**Adjusting the share of In replaced by Ga to reach a wanted volume per atom in AlIn3O6 (R3)**

Our target is a volume per atom of 10.170 Å³ for AlIn3O6 (R3), with a tolerance of 0.100 Å³. The quantity to vary is the share of In replaced by Ga. Calculations are done with PBEsol in VASP. Only the settings 0, 33.3, 66.7 and 100 % are available for the calculations.

We begin at 0 %. The result is 11.562 Å³.
The first setting lies at the end of the range. Its value is too high. So the search continues on the one side that is left, with 66.7 %. This gives 10.148 Å³.
That is close enough to 10.170 Å³. No further run is needed.
A finer estimate by interpolation puts exactly 10.170 Å³ at about 65.7 %.